**Which of the crystals that contain barium has the required minimum direct gap**

Given 10 crystals that contain barium, we look for one whose minimum direct gap equals 7.29 eV within 0.20 eV, calculating candidates one by one with LDA in GPAW 26.7.0. These calculations start from structures relaxed with HSE06.

Known values of the mean atomic mass for the candidates are as follows.

| candidate | structure | mean atomic mass (u) |
|---|---|---|
| Ba3ZrTi2O9 | P-3m1 | 50 |
| Ba4BiPO | I4mm | 115 |
| BaSnF6 | R-3m | 46 |
| BaGeF6 | R-3m | 40 |
| BaSiF6 | R-3m | 35 |
| BaMoO4 | I4_1/a | 50 |
| BaSrScSbO6 | R3 | 49 |
| Ba3HfTi2O9 | P-3m1 | 55 |
| BaW2Se6 | C2/m | 109 |
| BaTiO3 | Amm2 | 47 |

In earlier results for crystals that contain barium, crystals with a higher mean atomic mass mostly have a smaller minimum direct gap. This rule, which applies to crystals that contain barium, directs the search.

1. Start with Ba3HfTi2O9. The result is 2.27 eV.
2. The result falls short of the target. We therefore choose BaSiF6, whose mean atomic mass is lower (35 u), and obtain 7.34 eV.

This crystal is the one sought, and the search ends.